Calculations with SevenNet-l3i5 in SevenNet were run on one candidate at a time to find which of 12 gallium-doped crystals that contain germanium had a substitution energy of -0.357 eV, within 0.030 eV. Earlier calculations had already given change in volume per atom for every candidate. These values are listed below.

| candidate | crystal structure | defect | change in volume (%) |
|---|---|---|---|
| SiGe11 | P3m1 | Ga-doped, cell of 48 atoms | 0.362 |
| SiGe2Sn3N8 | Imm2 | Ga-doped, cell of 28 atoms | -0.211 |
| Si11Ge5 | Pm | Ga-doped, cell of 32 atoms | 0.277 |
| ZnGeO3 | Pnma | Ga-doped, cell of 40 atoms | 0.449 |
| SiGe | zinc blende | Ga-doped, cell of 32 atoms | 0.636 |
| SiGe3O8 | R-3 | Ga-doped, cell of 24 atoms | 1.944 |
| Si5Ge2 | R3m | Ga-doped, cell of 42 atoms | 0.676 |
| PtGe | Pnma | Ga-doped, cell of 32 atoms | -0.119 |
| ScAgGe | P-62m | Ga-doped, cell of 54 atoms | -0.091 |
| SiGe2 | P3m1 | Ga-doped, +4.5% biaxial strain in the (0001) plane, cell of 24 atoms | 0.301 |
| Si3GeO8 | C2 | Ga-doped, cell of 24 atoms | 5.393 |
| Si3Ge4Sn | P-43m | Ga-doped, cell of 32 atoms | -1.239 |

The choice was guided by earlier results for gallium-doped crystals that contain germanium: in most of them, a larger change in volume per atom came with a higher substitution energy.

1. The search began with Ga-doped SiGe, whose substitution energy came out as -0.026 eV.
2. Since the last result exceeded the target, Ga-doped Si11Ge5 was tried next, as its change in volume per atom of 0.277 % was smaller. It gave 0.130 eV.
3. The result for Ga-doped Si11Ge5 moved away from the target, against the rule of thumb, so change in volume per atom was not all that counted. The search continued. Being too high, the value called for a crystal with a smaller change in volume per atom. Ga-doped SiGe2Sn3N8, at -0.211 %, was chosen and gave -0.432 eV.
4. A straight line through the last two results gave about -0.146 % for the change in volume per atom at the target. The candidate left closest to this was Ga-doped PtGe, at -0.119 %, and it gave -0.373 eV.

This crystal was within the tolerance of the target, and the search ended after four runs.